An electron affinity of 1.125 eV, to within 0.100 eV, is wanted from among 16 films with (110) faces. The electron affinity is worked out in VASP with revTPSS, one crystal at a time. The structures had been relaxed beforehand with r2SCAN.

The band gap of every candidate is already known from earlier calculations. The values are these.

```
candidate       crystal structure                     film  band gap (eV)
LiSi2N3(110)               Cmc2_1                   13.8 Å           3.87
AgInTe2(110)                I-42d                    9.1 Å           1.22
CdHgS2(110)                Pmn2_1                   14.6 Å           1.03
Li2SiO3(110)               Cmc2_1                   14.0 Å           4.56
YScInN3(110)                 I4mm                    9.4 Å           0.94
HfSnO4(110)                I4_1md                    9.7 Å           2.58
InSb(110)             zinc blende                    9.3 Å           0.81
SrMgSe2(110)               P4/mmm                   14.8 Å           1.26
NaNO2(110)                   Imm2                    6.1 Å           3.02
Al7Sb2As5(110)                  –  14 Å, Sb at the surface           0.35
TiSnS4(110)                  Imma                    5.0 Å           1.03
InAs(110)             zinc blende                   10.8 Å           0.77
AlAs(110)                       –  14 Å, As at the surface           0.90
MgTe2(110)                   Pa-3                    7.4 Å           1.10
Ag4WO4(110)                I4/mmm                    9.9 Å           1.06
TaRhO4(110)                I4_1md                    7.1 Å           0.59
```

Earlier results suggest a rule for films with (110) faces. Those with a larger band gap mostly show a smaller electron affinity, and the next candidate is picked accordingly.

First candidate: InAs(110). It gives 4.102 eV. Above the target, so the search moves to a larger band gap. NaNO2(110), with 3.02 eV, gives 2.789 eV. That is too high, so next comes a crystal with a larger band gap: Li2SiO3(110), at 4.56 eV. It gives 1.186 eV. This crystal is the one sought. The search is complete after three runs.